The strain along [100] under uniaxial stress at which the mean nearest-neighbour distance of HfTiSi4 (Amm2) comes to 2.5558 Å, within 0.0010 Å, is sought. Calculations were performed with revPBE in GPAW 26.7.0. No settings other than -0.75, 0, +0.75 and +1.5 % were considered in the calculations.

First, a run at 0 % is performed, giving 2.5518 Å. The next run used +0.75 %, which gave 2.5583 Å. This setting was chosen on the side indicated by physics, since stretching a crystal usually moves its atoms apart and the preceding value was too low. Although 2.5558 Å is bracketed by the results for 0 % and +0.75 %, which are neighbouring settings, neither result is close enough to it. No finer setting is available. The best result is 2.5583 Å, for +0.75 %, and linear interpolation puts the target at about +0.46 %.